This page tracks a search through 10 crystals of space group I4/mmm for an elastic constant C13 of 20.12 GPa within 5.00 GPa, with each candidate calculated separately in SevenNet 0.13.0 at the SevenNet-l3i5 level.

Below is the formation energy of every candidate as obtained in earlier calculations.

| candidate | formation energy (eV/atom) |
|---|---|
| K2CaF4 | -3.27 |
| Pd2BC2 | 0.78 |
| Mg2Al5 | 0.01 |
| SnPb4Se5 | -0.54 |
| Cs2RbF3 | -2.68 |
| LiTlAg2 | -0.12 |
| ZnGa2Ir2 | -0.09 |
| Y2ScInN4 | -1.23 |
| NaLi2F3 | -2.85 |
| Mg3In2O5F2 | -1.93 |

Since earlier results for crystals of space group I4/mmm show that those with a higher formation energy mostly have a higher elastic constant C13, we let the formation energy guide which candidate comes next.

The first candidate is Mg3In2O5F2, and its elastic constant C13 comes out as 81.80 GPa. That is too high, so a crystal with a lower formation energy is next: K2CaF4, whose formation energy is -3.27 eV/atom. It gives 19.03 GPa. This crystal meets the tolerance, and the search closes after two runs.